Search among 9 crystals of space group P6/mmm for a shear modulus of 113 GPa, tolerance 4 GPa. Each candidate run separately with PET-MAD-S 1.6 in UPET 0.3.1.

Known from earlier runs: the mean nearest-neighbour distance of each candidate. See the table.

```
candidate  mean nearest-neighbour distance (Å)
Nb4Al3                                    2.63
Ti                                        2.71
Li4CuAsF3                                 1.99
MoB2                                      1.97
NaZn3Al                                   2.64
YPb2                                      3.23
ThRu3B2                                   2.36
ThLaRu6B4                                 2.35
LaZn3Si2                                  2.67
```

For crystals of space group P6/mmm, a larger mean nearest-neighbour distance mostly goes with a lower shear modulus. That is from earlier results. We use it to pick the next candidate.

First calculation, MoB2: 142 GPa.

Over target, so larger mean nearest-neighbour distance next. Candidate ThLaRu6B4, mean nearest-neighbour distance 2.35 Å. Result: 111 GPa.

So this crystal meets the target of 113 GPa. Search finished after two runs.